### The elastic constant C12 of crystals that contain lanthanum: a search for a target value

The question is this. Which of 13 crystals that contain lanthanum has an elastic constant C12 of 30.98 GPa, within 4.00 GPa? The elastic constant C12 is calculated for one candidate at a time, with SevenNet-l3i5 in SevenNet.

Each candidate's formation energy is available from earlier calculations. These values appear in the table that follows.

```
candidate,structure,formation energy (eV/atom)
LaAlPbO4,I4mm,-2.562
La2MnFeSi2,P-4m2,-0.560
LaAlSe3,cubic perovskite,-1.161
La3ScO,Pm-3m,-1.148
LaScO3,R32,-3.392
KLaHf2O6,P4/mmm,-3.296
La2ScAlO6,P4/mmm,-3.305
La3SnO,Pm-3m,-1.555
LaTa2CuO7,I-4m2,-2.645
Ca3La3Pb2,R-3m,-0.389
LaNbO3,cubic perovskite,-2.649
La2ScAlO6,R-3,-3.400
La2TiSnO6,R-3,-2.795
```

Among crystals that contain lanthanum, a higher formation energy mostly goes with a lower elastic constant C12. We use this to guide the search.

1. The first candidate is LaTa2CuO7. Its elastic constant C12 comes out as 43.33 GPa.
2. This is too high. The next candidate should have a higher formation energy. We take LaAlPbO4, with a formation energy of −2.562 eV/atom. It gives 94.14 GPa.
3. This result for LaAlPbO4 runs against the rule of thumb. Other factors besides the formation energy play a part. The search proceeds. Since the value is too high, a candidate with a higher formation energy follows, namely La2MnFeSi2 with −0.560 eV/atom. The calculation gives 32.66 GPa.

This crystal meets the requirement, and the search ends.